Search over 14 crystals of space group P2. Target effective hole mass: 1.20 mₑ within 0.10 mₑ. Each candidate is a separate PBEsol calculation in VASP.

The following table gives the minimum direct gap of each candidate. All values come from earlier calculations.

| candidate | minimum direct gap (eV) |
|---|---|
| Sc5AlIn2N8 | 1.3 |
| AuBiTe2O8 | 1.1 |
| WGePbO6 | 3.7 |
| Ti3GeO8 | 2.5 |
| Si2GeSnS8 | 1.9 |
| AuW2SbO8 | 1.4 |
| YTaNbInO8 | 3.5 |
| Ga8As5P3 | 0.9 |
| Zn2TeSe | 0.4 |
| TiSiGeO6 | 4.3 |
| TaNbAl2O8 | 3.6 |
| LuYTaNbO8 | 3.8 |
| AuSbTe2O8 | 0.7 |
| SiGeSnS6 | 1.1 |

Known trend for crystals of space group P2: minimum direct gap and effective hole mass mostly rise together. The choice of candidates follows this.

Candidate 1 is Sc5AlIn2N8. The calculated effective hole mass is 0.65 mₑ. That is too low. Next comes a crystal with a larger minimum direct gap: Si2GeSnS8, at 1.9 eV. It gives 2.20 mₑ. By a straight line through the last two points, the target lies at a minimum direct gap of about 1.5 eV. The next pick is AuW2SbO8 (1.4 eV), which gives 1.17 mₑ. This is the crystal the search was for. The search ends.